The question here is which pressure brings the lattice parameter a of MgBe2N2 (P-3m1) to 2.925 Å, with a tolerance of 0.001 Å. The runs were done with PBEsol in VASP. Only the settings 0, 1.5, 3 and 4.5 GPa are available for runs.

The first run, at 0 GPa, gives 2.940 Å. The current result is too high. We know that pressure usually shortens the lattice parameters, so we move to 1.5 GPa, and the value there is 2.932 Å. A straight line through the two latest results hits the target at about 2.8 GPa. The closest setting is 3 GPa, with a result of 2.925 Å. That is close enough to the target of 2.925 Å, and the search stops.